Exercise: a search through crystals that contain lithium for a chosen volume per atom

Here we search for a volume per atom of 38.836 Å³, within 0.800 Å³, among 13 crystals that contain lithium. Candidates are calculated one at a time with MACE-MPA-0 in MACE.

Each candidate comes with a known mean atomic mass, shown in this table.

```
candidate	mean atomic mass (u)
NaLiMn2O4 (P2/m)	25.48
BaLiP (P-6m2)	58.41
LiAuO (Fddd)	73.30
SrLi8CdB4O12 (P2/m)	18.88
Li2ZrMoO6 (R3)	29.70
Li2HgSiTeSe3 (Cc)	75.88
RbLiTe2 (P6_3/mmc)	86.90
LiAlS2 (P3m1)	24.51
LiPd (CsCl type)	56.68
CaLi2Si (P4/mmm)	20.51
NaLiTi4O6 (P-3m1)	26.45
NaLiMn2Te4 (Pm)	81.28
NaLi3TiSe4 (P-43m)	45.28
```

Earlier results tell us something useful here: among crystals that contain lithium, the volume per atom is mostly larger when the mean atomic mass is higher. The choice of candidates follows this trend.

Our first run is for CaLi2Si, which gives 21.010 Å³. The value is too low, so we choose Li2HgSiTeSe3, which has a higher mean atomic mass of 75.88 u. The calculation gives 26.802 Å³. Since we are below the target, we move to a higher mean atomic mass and try RbLiTe2, with a mean atomic mass of 86.90 u. This gives 39.274 Å³. The result is within the tolerance, and this crystal is the one the search was after.